The aim is to find a crystal among 11 films with (001) faces that contain germanium whose ionisation energy is 5.17 eV, accurate to 0.10 eV. Candidates are run one at a time with PBE in VASP 6.6.1. Earlier calculations provide the band gap for every candidate, shown here.

| candidate | crystal structure | film | band gap (eV) |
|---|---|---|---|
| SiGe2(001) | Cmcm | 6.6 Å, H-capped | 0.8 |
| SiGe4(001) | C2/m | 11.0 Å, H-capped | 1.2 |
| Si2GeN4(001) | P2_1/m | 13.6 Å | 1.6 |
| Ge(001) | P4_32_12 | 7.2 Å, H-capped | 1.4 |
| MgGeO3(001) | C2/m | 11.8 Å | 2.6 |
| ZrGeSeO3(001) | – | 11 Å, Se at the surface | 0.3 |
| Ge5Sn(001) | C2/m | 10.7 Å, H-capped | 0.5 |
| ZrGeO4(001) | – | 11 Å, O at the surface | 3.6 |
| SiGe2Sn(001) | C2/m | 7.1 Å, H-capped | 1.0 |
| SiGeO4(001) | P2_1 | 14.3 Å | 2.6 |
| Ga2Ge2O7(001) | C2/c | 9.3 Å | 2.8 |

In earlier work on films with (001) faces that contain germanium, the ionisation energy has generally been higher where the band gap is larger, so we pick candidates with that in mind.

The first candidate is Ge5Sn(001), and its ionisation energy comes out as 4.58 eV. This is below the target, so we move to a crystal with a larger band gap, namely SiGe2Sn(001) (1.0 eV), which gives 4.71 eV. The last two results, taken on a straight line, reach the target at a band gap of approximately 2.8 eV. The candidate closest to this value is Ga2Ge2O7(001) (2.8 eV), for which the result is 7.35 eV. From a straight line through the last two results, the band gap we want is about 1.3 eV. The nearest remaining candidate is Ge(001) (1.4 eV), giving 5.18 eV. This is the crystal we were looking for, so the search ends here.